At which pressure does the minimum direct gap of HfS2 (CdI2 type) come to 2.011 eV within 0.020 eV? This was determined from a series of GAM calculations performed with VASP. Prior to these calculations, the geometries were optimised with HSE06+D3. Runs are available at 0, 2, 4 and 8 GPa and at no other settings.

A calculation at 0 GPa gives a value of 2.123 eV. Since the first run was made at an extreme setting and the value obtained was too high, the remaining settings all lie on one side. Of these, 2 GPa is the next, and it gives 2.019 eV. This lies within the tolerance, and the search ends here.